At which thickness of a film with (10-10) faces does the net spin moment per atom of CoRh (R-3m) come to 1.301 μB, within a tolerance of 0.006 μB? Calculations with PBE, carried out in VASP, are used to answer this. Runs were possible at 3.8, 4.6, 5.3 and 6.1 Å only, and the discussion below is confined to these settings.

At 3.8 Å, the initial calculation yields a value of 1.428 μB. With the initial run placed at the end of the range and its result lying above the target, every remaining candidate setting lies on a single side. Of these, 5.3 Å is taken next, and it gives 1.348 μB. The previous step brought the value closer to the target without reaching it. Continuing in the same direction, a run at 6.1 Å yields 1.300 μB. This is sufficiently close to the target value of 1.301 μB, and the search ends here.